### Finding a crystal with a given formation energy among crystals that contain silicon

The question here is which of 10 crystals that contain silicon has a formation energy of -2.735 eV/atom, to within 0.100 eV/atom. We calculate the formation energy for one candidate at a time with SevenNet-0 in SevenNet.

We already have the mean atomic mass for all the candidates. It is given in the table below.

```
candidate            mean atomic mass (u)
Mg4SiSnO8 (C2/m)                     26.6
Ni4Si3Ge (Pmc2_1)                    49.0
Ti3SiO8 (C2/m)                       25.0
ZrSi4Ge5 (Imm2)                      56.7
CoPdPt2Si4 (Pm)                      83.5
Zn2SiSnAs4 (Ama2)                    72.2
ZrSiC2 (Cm)                          35.8
SrZrRu6Si4 (P6/mmm)                  74.8
Zr3WSi2Ge2 (Pm)                      82.4
Zn4SiGeO8 (I-4)                      35.0
```

Earlier results for crystals that contain silicon show that those with a higher mean atomic mass mostly have a higher formation energy, which guides the choice.

The search begins with Ni4Si3Ge, giving -0.455 eV/atom.

Too high, then, so we look for a lower mean atomic mass and pick Ti3SiO8 (25.0 u). The result is -2.916 eV/atom.

The last two results, taken on a straight line, reach the target at a mean atomic mass of approximately 26.8 u. The candidate closest to this value is Mg4SiSnO8 (26.6 u), for which the result is -2.475 eV/atom.

The search has ended without a match. Going by the results so far and the rule that guided the search, the crystal we are after should have a mean atomic mass between 25.0 u and 26.6 u, but none of the untried candidates falls in that range. The nearest result was for Ti3SiO8, at -2.916 eV/atom.